The task is to find, among 14 crystals that contain tin, one whose band gap is 0.779 eV within 0.100 eV. The band gap comes from LAK calculations in VASP, run for one candidate at a time. Earlier calculations already provide the mean nearest-neighbour distance of all candidates:

```
candidate      structure  mean nearest-neighbour distance (Å)
ZrSn2Pb3O9          Pmm2                               2.1537
TiSnPb2O6           Imm2                               2.0655
HfSnO4             P-4m2                               2.0318
ZrPdSn      half-Heusler                               2.7976
K2GeSnCl6             Pm                               2.5909
Ca2TiSnO6          Fm-3m                               2.1216
CuAuSn2             P3m1                               2.7194
Ge3Sn3Pb4           Imm2                               2.8277
BaSnB2O6             R-3                               1.5841
SrSn2PbO6          P-6m2                               2.2388
Si9Sn              I-4m2                               2.3998
Si3Ge5Sn2          I-4m2                               2.5229
Sr2TiSnO6          Fm-3m                               2.1498
Si4Ge3Sn            Pmm2                               2.4562
```

Earlier results for crystals that contain tin show that those with a larger mean nearest-neighbour distance mostly have a smaller band gap. That guides the choice of the next candidate.

1. The search begins with ZrPdSn, which gives 0.652 eV.
2. The result is below the target, so I moved to a crystal with a smaller mean nearest-neighbour distance, namely CuAuSn2 at 2.7194 Å. It gives 0.000 eV.
3. The result for CuAuSn2 moved away from the target, against the rule of thumb, so the mean nearest-neighbour distance is not all that matters here. The search goes on. Since the value falls short, a candidate with a smaller mean nearest-neighbour distance comes next. That is Si3Ge5Sn2 (2.5229 Å), which gives 0.540 eV.
4. Linearly, the last two results point to a mean nearest-neighbour distance near 2.4359 Å. The next candidate is Si4Ge3Sn, whose mean nearest-neighbour distance of 2.4562 Å is nearest, and it gives 0.528 eV.
5. This run on Si4Ge3Sn did not follow the expected trend, so the mean nearest-neighbour distance is not the only thing that counts. The search continues. To bring the value up, the next candidate has a smaller mean nearest-neighbour distance: Si9Sn (2.3998 Å). The result is 0.795 eV.

That result is within the tolerance of the target, so this is the crystal the search was after.